Matching a target density among crystals of three elements

The search looked for a density of 6.908 g/cm³, within 0.100 g/cm³, among 15 crystals of three elements. Each candidate was calculated in turn in MACE at the MACE-MPA-0 level.

Below, the already known mean atomic mass is listed for every candidate.

```
candidate                  mean atomic mass (u)
HfTiSi2 (P2_1/m)                          70.63
ZnCdO2 (Cmmm)                             52.45
ZnPbSe2 (P4/mmm)                         107.63
TiMoN (Imma)                              52.61
GeSn3Se4 (P4/mmm)                         93.08
BaSnO3 (cubic perovskite)                 60.81
Ti7TaC4 (R3m)                             47.01
GaAl3N4 (R-3m)                            25.84
Zn5Se2S3 (Cm)                             58.10
RuAsN (Pmn2_1)                            63.33
MnNi6O8 (Fm-3m)                           35.67
ReWO6 (P4/mbm)                            58.26
ZrTi2Si2 (I4/mmm)                         48.63
Ag3PO3 (R3c)                              57.51
GaAuSe2 (P3m1)                           106.16
```

The search was guided by a trend seen earlier for crystals of three elements: where the mean atomic mass was higher, the density was mostly higher as well. First, HfTiSi2 was taken, giving a density of 7.324 g/cm³. To bring the value down, RuAsN was calculated next, its mean atomic mass being 63.33 u and thus lower. The result was 8.135 g/cm³. Against expectation, RuAsN moved the result away from the target, showing that the mean atomic mass did not settle the matter. A candidate with a lower mean atomic mass was needed because the result was too high. MnNi6O8, with 35.67 u, gave 5.845 g/cm³. The straight line through the last two points reached the target at a mean atomic mass near 48.51 u. The next candidate was therefore ZrTi2Si2, whose mean atomic mass is 48.63 u. It gave 4.876 g/cm³. For ZrTi2Si2, the result departed from the target in spite of its mean atomic mass, so the rule of thumb did not fully hold. To raise the value, BaSnO3 was calculated next, its mean atomic mass being 60.81 u and thus higher. The result was 6.892 g/cm³. This crystal matched the target of 6.908 g/cm³, and the search was ended after five runs.